One candidate at a time, PET-OMat-S calculations in UPET give the longitudinal speed of sound of 14 crystals that contain iron until one reaches 4.099 km/s, within 0.100 km/s.

For each candidate, earlier calculations have already given the mean nearest-neighbour distance:

| candidate | structure | mean nearest-neighbour distance (Å) |
|---|---|---|
| MnFeCo2Ni2 | P4mm | 2.48 |
| Fe2NiPt | C2/m | 2.56 |
| FeNi6Pt | P4/mmm | 2.50 |
| TaFe3 | Fm-3m | 2.56 |
| Mn3FeCo4B4 | Amm2 | 2.12 |
| Mn2FeCo | Pmm2 | 2.43 |
| VFeO3 | R32 | 2.01 |
| Ti2MnFe | P4/mmm | 2.57 |
| FeNi2Mo | P4/mmm | 2.53 |
| Fe2Te3Se | Pm | 2.48 |
| MnFe2Ge | Heusler | 2.46 |
| Fe2Ni2Pd3Pt | Amm2 | 2.61 |
| FeCoPt2 | Cmmm | 2.68 |
| Fe2Ni4Pt3 | C2/m | 2.58 |

Among crystals that contain iron, those with a larger mean nearest-neighbour distance mostly have a lower longitudinal speed of sound, according to earlier results. The choice follows that.

FeNi2Mo comes first, with a longitudinal speed of sound of 5.965 km/s.

Above target, so FeCoPt2 is chosen for its larger mean nearest-neighbour distance of 2.68 Å. It yields 4.129 km/s.

Done in two runs: this crystal is the one that was looked for.